Calculations with PBE in SIESTA determine the mean nearest-neighbour distance of 13 crystals of space group Cm, one at a time, until one comes to 2.5258 Å, within 0.0300 Å.

Below, each candidate is listed with its known mean atomic mass.

```
candidate   mean atomic mass (u)
W2MoSi5Ge                     75
TiTa2PbSe8                   104
LuAlGa2O6                     44
AlGa3As2N2                    52
Cd3HgS4                       83
KLiMoO4                       29
Si3Sn2                        64
Al3InO6                       29
TiCrCN                        31
HfCrCN                        64
ZrCrCN                        42
In3AsP2                       80
HfTiNbVO8                     42
```

Earlier results for crystals of space group Cm show that those with a higher mean atomic mass mostly have a larger mean nearest-neighbour distance. This trend guided the choice of candidates. A first calculation for In3AsP2 yields 2.6061 Å. The target lies below this value, so W2MoSi5Ge, at a lower mean atomic mass of 75 u, is calculated next: 2.6249 Å. With W2MoSi5Ge, the result moves the wrong way despite the rule of thumb, so the mean atomic mass does not explain everything. The search proceeds. With the value too high, the next candidate is Si3Sn2, with a lower mean atomic mass (64 u). It yields 2.5135 Å. This crystal meets the target of 2.5258 Å, so the search stops here.